## Finding the right pressure for a target lattice parameter c in PbSb2O6 (P-31m)

At which pressure does the lattice parameter c of PbSb2O6 (P-31m) come to 5.18 Å, within 0.01 Å? I tried to answer this with r2SCAN calculations in VASP 6.6.1. The settings available to me were limited to 0, 1.5, 3, 4.5 and 6 GPa.

At 0 GPa, the result is 5.41 Å. So far the value was too high. It is well established that pressure usually shortens the lattice parameters, so the next setting to try was 1.5 GPa, and it gave 5.35 Å. Fitting a straight line to the last two runs points to about 5.7 GPa. The nearest setting, 6 GPa, gives 5.18 Å. That result lies within the tolerance, so three runs were all it took.